Calculations with r2SCAN in VASP 6.6.1 were used to find the share of Ni replaced by Pd at which CoNi3Si8 (Pmmm) attains a density of 5.395 g/cm³, within 0.030 g/cm³. No settings other than 0, 33.3, 66.7 and 100 % can be used in the calculations.

Initially, a value of 5.590 g/cm³ was obtained at 100 %. With the first run placed at the end of the range and its value found to be too high, the settings on one side were excluded. The calculation at 66.7 % followed and gave 5.415 g/cm³. The target of 5.395 g/cm³ was thus met within the tolerance, and no further runs were made.